We searched 10 crystals of space group Pmmm for a crystal whose density equals 4.6 g/cm³ to within 0.1 g/cm³, calculating one candidate at a time with rigid-ion Morse in LAMMPS. The table below lists the mean atomic mass, known in advance for each candidate.

| candidate | mean atomic mass (u) |
|---|---|
| TiSnO4 | 38 |
| BaSrZrSnO6 | 53 |
| Si3GeO8 | 24 |
| SiGe3O8 | 31 |
| ZrSiGe2O8 | 33 |
| ZrTi3O8 | 30 |
| TiGeO4 | 31 |
| SiGeSn2O8 | 39 |
| ZrGe3O8 | 36 |
| TiSiO4 | 23 |

Earlier results for crystals of space group Pmmm showed that those with a higher mean atomic mass mostly had a higher density. This guided the choice of candidates.

The first candidate was TiGeO4, for which the density came out as 5.1 g/cm³.

As the last result was too high, the search moved to a lower mean atomic mass and took Si3GeO8 (24 u), giving 4.6 g/cm³.

The crystal Si3GeO8 met the target with 4.6 g/cm³, after two runs.